Selecting from films with (100) faces that contain tungsten by surface energy

Of 11 films with (100) faces that contain tungsten, the aim was to identify one with a surface energy of 2.60 J/m², to within 0.09 J/m². The surface energy was obtained with PBEsol in VASP 6.6.1, candidate by candidate.

The table below lists the mean nearest-neighbour distance of the candidates, as obtained in earlier calculations.

| candidate | crystal structure | film | mean nearest-neighbour distance (Å) |
|---|---|---|---|
| WSO(100) | Cmmm | 10.4 Å | 2.0762 |
| TiW(100) | Cmmm | 7.9 Å | 2.6196 |
| WSnO4(100) | Cmmm | 10.2 Å | 1.9441 |
| Ta2W(100) | Fmmm | 8.1 Å | 2.6425 |
| W2MoSi6(100) | C2/m | 15.6 Å | 2.5618 |
| TaWN2(100) | Imm2 | 4.3 Å | 2.0906 |
| HfWO4(100) | Cmmm | 10.1 Å | 1.9609 |
| WP2(100) | C2/m | 11.1 Å | 2.4023 |
| WMoN(100) | I-4m2 | 8.5 Å | 2.0708 |
| NbWMo(100) | Fmm2 | 6.3 Å | 2.5834 |
| WMoSi4(100) | Cmmm | 4.5 Å | 2.5179 |

Previous results for films with (100) faces that contain tungsten indicated that the mean nearest-neighbour distance and the surface energy mostly rose together, with a larger mean nearest-neighbour distance usually meaning a higher surface energy. This informed the selection.

The first candidate was WSnO4(100), whose surface energy came out as 1.19 J/m². The result was too low. A candidate with a larger mean nearest-neighbour distance was therefore chosen, WP2(100) at 2.4023 Å, and it gave 1.79 J/m². This was too low, so a crystal with a larger mean nearest-neighbour distance was tried next: Ta2W(100), with a mean nearest-neighbour distance of 2.6425 Å. It gave 3.33 J/m². A linear estimate from the last two results put the target near a mean nearest-neighbour distance of 2.5286 Å. The closest remaining candidate was WMoSi4(100) (2.5179 Å), which gave 2.46 J/m². A straight line through the last two results placed the target at a mean nearest-neighbour distance of about 2.5380 Å. Of the remaining candidates, W2MoSi6(100) came nearest, with 2.5618 Å, and gave 2.76 J/m². No candidate was found to meet the requirement. From the computed values and the search rule, the mean nearest-neighbour distance of the wanted crystal was expected to lie between 2.5179 Å and 2.5618 Å. None of the candidates not yet calculated fell there. The best result remained 2.46 J/m², obtained for WMoSi4(100), after five runs in total.